The aim is to find the pressure at which the density of V3Si (Pm-3n) reaches 6.02 g/cm³, within 0.02 g/cm³. This is determined by a series of r2SCAN calculations in VASP. Calculations are available only at the following settings: 0, 3, 6, 9 and 12 GPa.

The search begins at 0 GPa, where the result is 5.85 g/cm³.
So far the value is too low. It is known that pressure raises the density. The search therefore moves to 3 GPa, and the result is 5.94 g/cm³.
A linear estimate from the last two runs places the target near 5.7 GPa. The closest setting available is 6 GPa, which yields 6.02 g/cm³.
The result lies within the tolerance, so the search is concluded.